Finding the biaxial strain in the (001) plane that gives HfTiO4 (Cmmm) a chosen volume per atom

This protocol describes a search for the biaxial strain in the (001) plane at which the volume per atom of HfTiO4 (Cmmm) equals 11.22 Å³ within 0.02 Å³. All runs use LDA in VASP 6.6.1. Keep in mind that calculations are possible at -1.6, -0.8, 0, +0.8 and +1.6 % and at no other settings.

We begin with 0 %, which yields 11.09 Å³.

Known from physics: stretching a crystal usually gives it more volume. With the current value too low, the search moves to +0.8 % and obtains 11.21 Å³.

Since this value is within the tolerance, we stop here, after two runs.